Setting the volume per atom of MnFeNi2 (C2/m) through the strain along [100] under uniaxial stress

Target: a volume per atom of 11.56 Å³ for MnFeNi2 (C2/m), within 0.01 Å³. The setting varied is strain along [100] under uniaxial stress, and each run is carried out with MEAM in LAMMPS 22 Jul 2025. Runs are possible at -1, 0, +1 and +2 % and at no other setting.

The first run, at -1 %, gives 11.51 Å³.
At this point the result is too low. It is known that stretching a crystal usually gives it more volume, so the search moves to +1 %, obtaining 11.61 Å³.
The last two runs, joined by a straight line, point to about 0.0 %. Running at the nearest available setting, 0 %, gives 11.56 Å³.
The result is close enough to 11.56 Å³, and the search stops here after three runs.